The task is to find the strain along [001] under uniaxial stress at which HfWO4 (P4/mmm) has a density of states near the Fermi level of 0.78 states/eV per atom, allowing a deviation of 0.01 states/eV per atom. To do so, we perform calculations with PBEsol in Quantum ESPRESSO 7.5. The calculations can be carried out only at the following settings: -1.5, -0.75, 0, +0.75 and +1.5 %.

We begin at 0 % and obtain 0.69 states/eV per atom. So far the result is too low. To find out which direction raises it, we try +0.75 % and obtain 0.73 states/eV per atom. The last two runs define a straight line, which crosses the target at approximately +1.69 %. At the nearest available setting, +1.5 %, we obtain 0.78 states/eV per atom. This lies within the tolerance, and we stop the search at this point.

Each run mentioned in this section appears in the table below, in chronological order.

```
strain (%),DOS within 0.2 eV of the Fermi level (states/eV per atom)
0,0.69
0.75,0.73
1.5,0.78
```